Adjusting the biaxial strain in the (0001) plane to obtain a given mean nearest-neighbour distance in W3Mo5N8 (P-6m2)

At which biaxial strain in the (0001) plane does the mean nearest-neighbour distance of W3Mo5N8 (P-6m2) come to 2.1386 Å, within 0.0008 Å? I answered this with calculations using PBEsol in VASP 6.6.1. Only -2.25, -1.5, -0.75 and 0 % can be used as settings.

A first run at 0 % results in 2.1489 Å. The value so far is too high. Since stretching a crystal usually moves its atoms apart, I moved to -0.75 %, which gave 2.1435 Å. A linear estimate from the last two points gives about -1.43 %, so I chose the nearest available setting, -1.5 %. This yields 2.1385 Å. The value is within the tolerance, so the search was complete after three runs.